The aim is to find the biaxial strain in the (0001) plane at which Sn5Te4Se (R-3m) has a density of 6.50 g/cm³, to within 0.01 g/cm³. Calculations use PBEsol in VASP. Calculations can be done at -0.5, 0, +0.5 and +1 % only.

A first calculation at 0 % yields 6.53 g/cm³. So far the value is too high. We know that stretching a crystal usually lowers its density. The search therefore moves to +0.5 % and obtains 6.50 g/cm³. The target is met within the tolerance, and the search is complete.